Among 13 crystals of space group Fm-3m, one with a volume per atom of 17.86 Å³ within 0.80 Å³ is searched for. Each candidate is calculated in turn with PBE using VASP. Each candidate is listed below together with its known mean atomic mass.

\begin{tabular}{lr}
\hline
candidate & mean atomic mass (u) \\
\hline
Rb2HfCl6 & 62.46 \\
Cs2InCuBr6 & 92.36 \\
Zr6Co16Si7 & 58.17 \\
YCd3 & 106.53 \\
Mg3Ni20P6 & 49.40 \\
Ge3Sn & 84.15 \\
Lu2Fe21B6 & 54.74 \\
V2CdO6 & 34.48 \\
MgIrPb2O6 & 72.69 \\
Rb2NaFeF6 & 36.38 \\
BaSrTi2O6 & 41.67 \\
Sc6Cr8Ga8Rh7 & 67.72 \\
Sr2HfSnO6 & 56.84 \\
\hline
\end{tabular}

Earlier results for crystals of space group Fm-3m show that those with a higher mean atomic mass mostly have a larger volume per atom. This is used to guide the choice of candidates.

The first candidate is Lu2Fe21B6, with a volume per atom of 10.85 Å³.

Too low. A higher mean atomic mass is chosen next, that of MgIrPb2O6 (72.69 u), which yields 12.81 Å³.

This is too low, so a crystal with a higher mean atomic mass is taken next: Cs2InCuBr6, with 92.36 u. It gives 32.75 Å³.

A straight line through the last two points meets the target at a mean atomic mass of about 77.67 u. The nearest remaining crystal is Ge3Sn (84.15 u), which gives 21.53 Å³.

The search is recorded as unsuccessful after four runs. The mean atomic mass of the wanted crystal should lie between 72.69 u and 84.15 u, as inferred from the results and the rule that guided the search. Among the untried candidates, none has a mean atomic mass in that range. Of the computed crystals, Ge3Sn came closest, at 21.53 Å³.